**Finding the right strain along [001] under uniaxial stress for a target volume per atom of ZrHfSiGeO8 (I-4)**

We want to find the strain along [001] under uniaxial stress at which ZrHfSiGeO8 (I-4) has a volume per atom of 10.24 Å³, to within 0.01 Å³. The calculations use PBE in GPAW. Calculations can be done at -2.4, -1.6, -0.8 and 0 % and at no other settings.

Our first calculation is at −0.8 %, and it gives 10.33 Å³.
We are too high at the moment. Recall that stretching a crystal usually gives it more volume. Following that, we try −2.4 % next, which gives 10.24 Å³.
That is within the tolerance, so the search ends here after two runs.